### Searching among crystals that contain manganese for a target volume per atom

Among 15 crystals that contain manganese, a crystal is sought with a volume per atom of 27.01 Å³, within a tolerance of 0.60 Å³. The volume per atom of each candidate is calculated in turn with PBE, using VASP 6.6.1.

Each candidate is listed below with its mean atomic mass, which does not need to be calculated.

| candidate | structure | mean atomic mass (u) |
|---|---|---|
| Mn2NiAuBi2 | R3m | 131 |
| MnNi2Pt | P2/m | 92 |
| MnCoAs | Pnma | 63 |
| Tm3Mn2C6 | P6_3/m | 63 |
| HoMn6Ge6 | P6/mmm | 72 |
| Mg2MnCo | P6_3cm | 41 |
| Sm3MnAs2 | Pnma | 109 |
| CaMn2Ni | C2/m | 52 |
| Tb5MnBi3 | P6_3/mcm | 164 |
| Mn2FeGe | Ama2 | 60 |
| SmYMn4Ge4 | P4/mmm | 75 |
| La2MnSn4 | Cmmm | 115 |
| Mn2CuSi4 | Cmcm | 41 |
| ErMg2Mn6Ni3 | P-1 | 60 |
| TiMn2Co4Sb | P4/mmm | 64 |

In earlier results for crystals that contain manganese, the mean atomic mass and the volume per atom mostly rise together, those with a higher mean atomic mass having a larger volume per atom. This serves as a guide to the choice.

Tm3Mn2C6 is calculated first and gives 12.42 Å³. To raise the result, the search moves to a higher mean atomic mass, selecting Tb5MnBi3 (164 u). The value obtained is 27.46 Å³. This identifies the crystal sought, and the search concludes after two runs.